### Determination of the pressure at which NiCu2Se3 (P-6m2) attains a prescribed density

The task is to find the pressure at which the density of NiCu2Se3 (P-6m2) reaches 6.339 g/cm³, within 0.020 g/cm³. This is answered by calculations with SevenNet-l3i5 in SevenNet. The settings for which runs can be made are limited to 0, 1.5, 3, 4.5 and 6 GPa. Values between or beyond these cannot be calculated.

The first run, at 0 GPa, gives 5.960 g/cm³.
It is known that pressure raises the density. As the value so far is too low, the next setting lies on the side this indicates, and the run at 3 GPa gives 6.168 g/cm³.
A linear estimate from the last two results places the target at about 5.5 GPa. The closest setting available, 6 GPa, gives 6.348 g/cm³.
The target is thus met within the tolerance, and the search concludes after three runs.

The following table records each of the runs described above, in the order in which they were made.

| pressure (GPa) | density (g/cm³) |
|---|---|
| 0 | 5.960 |
| 3 | 6.168 |
| 6 | 6.348 |